The aim is to find the share of S replaced by Se at which FeS2 (Pnnm) has a linear thermal expansion coefficient at 300 K of 8.31 ×10⁻⁶/K, within 0.06 ×10⁻⁶/K. Each run is a PBEsol calculation in VASP. Runs are possible at 0, 25, 50, 75 and 100 % only.

A first calculation at 50 % yields 7.95 ×10⁻⁶/K. This is below the target. One run does not show which way to go, so a second run is made at 0 %. It gives 7.16 ×10⁻⁶/K.

A linear estimate from the last two runs puts the target near 73 %. The next run is at 75 %, the closest setting available, and gives 8.32 ×10⁻⁶/K. This is within the tolerance, and the search ends after three runs.